This search asks which of 13 films with (100) faces has a minimum direct gap of 0.50 eV to within 0.08 eV. Candidates are calculated one by one with PBEsol, using the unnamed code. Earlier calculations give the mean nearest-neighbour distance for every candidate, as listed here.

| candidate | crystal structure | film | mean nearest-neighbour distance (Å) |
|---|---|---|---|
| Mg5Zn10Te9S6(100) | – | 11 Å, S at the surface | 2.4707 |
| Sr2SeO3(100) | – | 10 Å, Se at the surface | 1.9537 |
| MgBi2O6(100) | P4_2/mnm | 9.7 Å | 2.0572 |
| BeO(100) | P4_2/mnm | 11.5 Å | 1.5819 |
| Zr2SO3(100) | – | 10 Å, S at the surface | 2.1084 |
| In5Bi2P3(100) | I-4m2 | 8.8 Å | 2.6108 |
| La2SbTe3(100) | P4/nmm | 8.8 Å | 3.0875 |
| ThSO(100) | P4/nmm | 9.8 Å | 2.4875 |
| Al2CuAgTe4(100) | I-42m | 15.2 Å | 2.5627 |
| Al4GaSb5(100) | Imm2 | 4.3 Å | 2.6103 |
| Ca2PtO4(100) | Pbam | 8.6 Å | 2.0780 |
| Na3VO4(100) | I-42m | 7.5 Å | 1.8875 |
| Cd3Hg2SeS4(100) | I-4m2 | 6.3 Å | 2.4930 |

The choice is guided by a trend seen in earlier results for films with (100) faces: a larger mean nearest-neighbour distance mostly means a smaller minimum direct gap.

Our first choice is Zr2SO3(100), with a result of 1.63 eV. We need a lower value, so we choose Mg5Zn10Te9S6(100) with its larger mean nearest-neighbour distance of 2.4707 Å. It gives 1.34 eV. The result is above the target. Next is In5Bi2P3(100), with a larger mean nearest-neighbour distance of 2.6108 Å, which gives 0.15 eV. A straight line through the last two points reaches the target at a mean nearest-neighbour distance near 2.5696 Å. The best match left is Al2CuAgTe4(100), with a mean nearest-neighbour distance of 2.5627 Å, which gives 0.53 eV. This crystal is the one we were looking for.